### The lattice parameter b of TaNbN2 (Pmm2) as a function of share of N replaced by C

The aim here is to find the share of N replaced by C at which the lattice parameter b of TaNbN2 (Pmm2) reaches 2.9345 Å, within 0.0010 Å. The calculations use PBEsol in VASP 6.6.1. Calculations were possible only at 0, 6.25, 12.5 and 25 %.

We start at 12.5 %, which gives 2.9418 Å.

The value is above the target. With only one run we cannot tell which direction helps, so we try 25 % as well, which gives 2.9527 Å.

A linear estimate from the last two runs puts the target near 4.1 %, so we run at 6.25 %, the closest setting available, and get 2.9346 Å.

That is close enough to the target of 2.9345 Å, and the search stops after three runs.